Among 8 selenium-doped crystals, we want one with a change in volume per atom of −1.11 %, give or take 0.06 %. The calculations use PET-MAD-S 1.6 in UPET 0.3.1 and treat one candidate per run.

Earlier calculations have already provided the distance to the site's neighbours of these candidates. They are listed here.

| candidate | crystal structure | defect | mean distance to neighbours (Å) |
|---|---|---|---|
| Ga2SbAs | R3m | Se-doped, cell of 32 atoms | 2.611 |
| Ni3Sn2S2 | R-3m | Se-doped, cell of 28 atoms | 2.287 |
| HgTe | zinc blende | Se-doped, cell of 32 atoms | 2.719 |
| Cs2WCl6 | Fm-3m | Se-doped, cell of 36 atoms | 2.271 |
| InBP2 | R3m | Se-doped, cell of 28 atoms | 2.063 |
| NiS | NiAs type | Se-doped, cell of 36 atoms | 2.460 |
| W2MoN3 | P-6m2 | Se-doped, +2% biaxial strain in the (0001) plane, cell of 24 atoms | 2.432 |
| Al2Ga3As2P3 | Cm | Se-doped, cell of 30 atoms | 2.530 |

For selenium-doped crystals, earlier results suggest that the change in volume per atom is mostly smaller when the distance to the site's neighbours is larger. The choice of candidates follows this trend.

Our first calculation, for Se-doped Ga2SbAs, gives a change in volume per atom of −0.53 %.

That is too high, so the next candidate has a larger distance to the site's neighbours: Se-doped HgTe, with 2.719 Å. It gives −1.11 %.

This is the crystal the search was looking for.